### The biaxial strain in the (010) plane at which GaNi6Bi (Pmm2) reaches the target density

The aim is to find the biaxial strain in the (010) plane at which GaNi6Bi (Pmm2) has a density of 10.20 g/cm³, to within 0.02 g/cm³. Each run uses PET-OMat-S in UPET. The accessible settings are limited to 0, +1.5, +3 and +4.5 %.

The first run, at +4.5 %, gives 9.87 g/cm³. The current result is too low, and stretching a crystal usually lowers its density. This points to +1.5 % as the next setting. The run there gives 10.21 g/cm³. This meets the tolerance. The search is complete.